The task is to find the biaxial strain in the (110) plane at which LiInO (P4/mmm) has a maximum zone-centre phonon frequency without LO shift of 399.98 cm⁻¹. A result within 5.00 cm⁻¹ counts. We use PET-OMAD-S in UPET. We can only run the calculation at a fixed set of settings. These are 0, +1.5, +3 and +4.5 %.

We begin with a run at 0 %. It returns 349.68 cm⁻¹.

We started at the extreme setting. The value was too low. So we can only move in one direction, and +3 % comes next. It gives 400.56 cm⁻¹. This is within the tolerance, and the search ends. In total we made two runs.